**Finding a crystal with the right band gap among crystals that contain silicon**

Our goal is to find, among 9 crystals that contain silicon, a crystal with a band gap of 1.90 eV, to within 0.10 eV. The band gap is calculated with rMGGAC in VASP, one candidate at a time. Before any of this, the structures had already been relaxed with r2SCAN. The table below gives the mean atomic mass of each candidate, which we know in advance.

```
candidate     structure  mean atomic mass (u)
SiGe5              P3m1                  65.2
SiC            wurtzite                  20.0
BeAl2SiAs4        I-42m                  48.8
Ba2SiO4          I4/mmm                  52.4
BeAl2SiN4         I-42m                  18.4
Zr2SiGeO8         I-4m2                  34.3
GeSiC2             P3m1                  31.2
SiGe        zinc blende                  50.4
SiC              P6_3mc                  20.0
```

Earlier results give a useful rule for crystals that contain silicon: where the mean atomic mass is higher, the band gap is mostly smaller. We let this guide the choice. The first candidate is GeSiC2, which gives 2.89 eV. The result exceeds the target, so a higher mean atomic mass is needed. SiGe has 50.4 u and gives 1.10 eV. This is below the target. The next crystal is Zr2SiGeO8, whose mean atomic mass of 34.3 u is lower. It gives 5.41 eV. Linearly, the last two results point to a mean atomic mass near 47.4 u. The closest candidate still open is BeAl2SiAs4 at 48.8 u, which gives 1.93 eV. So this crystal is the one we wanted, and we are done.